Calculations with rigid-ion Morse in LAMMPS are used to determine the biaxial strain in the (010) plane at which Sc2Ti2O7 (C2/m) attains a volume per atom of 13.128 Å³, to within 0.010 Å³. The search is confined to the settings -0.75, 0, +0.75 and +1.5 %, since these are the only ones at which a run can be made.

The first run, at 0 %, gives 13.211 Å³. It is known that stretching a crystal usually gives it more volume. With the current value too high, this fixes the side on which the search must continue, and the run with -0.75 % returned 13.132 Å³. With this value inside the tolerance, the search comes to an end.